Which of 9 crystals that contain hydrogen has a density of 3.530 g/cm³, within 0.100 g/cm³? Candidates are calculated one at a time with PBEsol using Quantum ESPRESSO.

Below is the mean atomic mass of each candidate, known before the search.

\begin{tabular}{lr}
\hline
candidate & mean atomic mass (u) \\
\hline
Ca2FeH6 (Fm-3m) & 15.78 \\
CaH12I2O6 (P321) & 19.14 \\
SrCaOsH6 (F-43m) & 36.00 \\
K4HBr3 (Pm-3m) & 49.64 \\
CdSnH2O4 (Pm) & 37.14 \\
NaInH4 (R-3m) & 23.64 \\
MgB2H8 (P4\_2nm) & 4.91 \\
KHF2 (I4/mcm) & 19.53 \\
Cs2LiAlH6 (Fm-3m) & 30.58 \\
\hline
\end{tabular}

For crystals that contain hydrogen, earlier data link mean atomic mass and density. A higher mean atomic mass mostly comes with a higher density. The search follows this link.

First, KHF2 is calculated. It gives 2.443 g/cm³.

This is too low. So a crystal with a higher mean atomic mass is next: Cs2LiAlH6, with 30.58 u. It gives 3.561 g/cm³.

This matches the target of 3.530 g/cm³ within the tolerance. The search ends with this crystal.